### Searching over the pressure for a wanted lattice parameter c of LaCu2 (P6/mmm)

This search concerns LaCu2 (P6/mmm). We want its lattice parameter c to come to 3.482 Å, within 0.010 Å, by choosing the pressure. Each setting is calculated with PBEsol in the unnamed plane-wave code. Only a fixed set of settings is available. These are 0, 2.5, 5, 7.5 and 10 GPa.

A first run at 0 GPa gives 3.750 Å.

The result so far is too high. We know that pressure usually shortens the lattice parameters. So the next run uses 2.5 GPa. It gives 3.674 Å.

The result moved toward the target and stopped short. The next setting is 5 GPa, further on. It yields 3.610 Å.

The last two runs give a linear estimate of about 10.0 GPa. The nearest available setting is 10 GPa. There we get 3.482 Å.

This value is close enough to the target. No further runs are needed.